This exercise finds the biaxial strain in the (100) plane giving Si3Ge (P-4m2) an in-plane stress of -3.1 GPa, within 0.6 GPa. All runs are Tersoff calculations in LAMMPS. The calculations can be set up for the following settings and no others: -3, -1.5, +1.5 and +3 %.

We start at +1.5 % and obtain 2.8 GPa. It is known that more stretching needs more tensile stress. The value so far is too high, so the next run uses -3 %, with a result of -6.4 GPa.

A straight line through the last two runs reaches the target at about -1.4 %. The nearest available setting is -1.5 %, which gives -3.1 GPa. The value is close enough to the target, so the search ends after three runs.